Target: a mean nearest-neighbour distance of 2.62 Å, give or take 0.03 Å. Candidates: 12 crystals that contain silicon. Method: PET-MAD-S 1.6 in UPET 0.3.1, one crystal per run. For each candidate we already have the mean atomic mass:

```
candidate   structure  mean atomic mass (u)
Si5Ge3Sn2         R3m                 59.57
Si6GeC5            R3                 25.10
ZnSiP2          P-4m2                 38.85
Si5PbN8            Pm                 32.83
Si3C            P-4m2                 24.07
ZrTiMoSi6          P2                 44.84
Ti4Si3Ge         Cmmm                 43.54
SiGe4SnPb2       Amm2                106.46
SiSn3            Imm2                 96.05
Si3SnC4          Pmm2                 31.38
Nb6SiC2N3        Amm2                 54.30
SiO2           P6_222                 20.03
```

In earlier results for crystals that contain silicon, mean atomic mass and mean nearest-neighbour distance mostly rise together: a higher mean atomic mass, a larger mean nearest-neighbour distance. That tells us where to look.

The first run, for Si3SnC4, gives 1.92 Å. The result is below the target, so we move to a higher mean atomic mass. SiSn3 has 96.05 u and gives 2.62 Å. SiSn3 gives 2.62 Å, which meets the target of 2.62 Å. That took two runs.